**Searching crystals of four elements for a target shear modulus**

We searched 11 crystals of four elements for a shear modulus of 132.76 GPa (tolerance 4.00 GPa), calculating one candidate after another with PET-OMAD-S in UPET 0.3.1.

The volume per atom of each candidate is already known from earlier calculations:

| candidate | volume per atom (Å³) |
|---|---|
| Y2Al2SiGe (Amm2) | 19.466 |
| Na2TiWO6 (R3) | 11.265 |
| ZrMoSi2Ge2 (Amm2) | 15.415 |
| TiTa2NbC4 (R3m) | 10.713 |
| ZnCd3HgTe5 (R3m) | 33.048 |
| Sc3GaInN5 (R3m) | 11.078 |
| In4SbAsP2 (P-42m) | 28.244 |
| ZrHf2TaN4 (R-3m) | 11.226 |
| SiGe3Sn2N8 (Pm) | 13.357 |
| HgSnAsN (P3m1) | 22.112 |
| Sc4Sb2AsP (P2/m) | 21.491 |

The choice is guided by earlier results for crystals of four elements: in these, a larger volume per atom usually comes with a lower shear modulus.

We began with Na2TiWO6, which gives 48.56 GPa. Too low. A smaller volume per atom should help, so TiTa2NbC4 (10.713 Å³) comes next, giving 155.53 GPa. The result is above the target, so we moved to ZrHf2TaN4, whose volume per atom is larger at 11.226 Å³. It gives 135.22 GPa. This is the crystal sought, so the search ends here.